The biaxial strain in the (0001) plane at which Co3Sn2 (R-3m) attains a density of 8.75 g/cm³, within 0.02 g/cm³, is sought through calculations with SevenNet-0 in SevenNet. The runs are restricted to 0, +1.5, +3 and +4.5 %.

At 0 % the result is 8.89 g/cm³.

The result is too high, and because stretching a crystal usually lowers its density, the correction points toward +3 %. The run there gives 8.63 g/cm³.

A linear estimate places the target at about +1.6 %. The run at the nearest setting, +1.5 %, yields 8.76 g/cm³.

The target of 8.75 g/cm³ is thus met within the tolerance.

The table below gives every run in sequence.

```
strain (%)  density (g/cm³)
0                      8.89
3                      8.63
1.5                    8.76
```